We search 11 crystals of two elements for an effective hole mass of 1.66 mₑ, within 0.05 mₑ, with one r2SCAN calculation in VASP per candidate. All crystal structures were relaxed beforehand with PBE+D3(BJ).

From earlier calculations, the candidates have the following band gaps.

| candidate | band gap (eV) |
|---|---|
| PbO (Pbcm) | 2.40 |
| SnSe2 (CdI2 type) | 0.60 |
| BaO (P4/nmm) | 4.15 |
| InTe (P-6m2) | 0.62 |
| MoS2 (P6_3/mmc) | 0.88 |
| WS2 (P6_3/mmc) | 1.00 |
| MoS2 (R3m) | 0.87 |
| MoSe2 (R3m) | 0.85 |
| GaSe (P6_3/mmc) | 1.29 |
| SrO (P4/nmm) | 3.86 |
| MgO (rock salt) | 5.63 |

For crystals of two elements, earlier results indicate that the effective hole mass is mostly larger where the band gap is larger. This guides the choice. We start with SrO, whose effective hole mass comes out as 1.49 mₑ. Being too low, the result calls for a larger band gap. BaO, with 4.15 eV, gives 1.64 mₑ. This crystal matches the target of 1.66 mₑ within tolerance and is the one sought, found after two runs.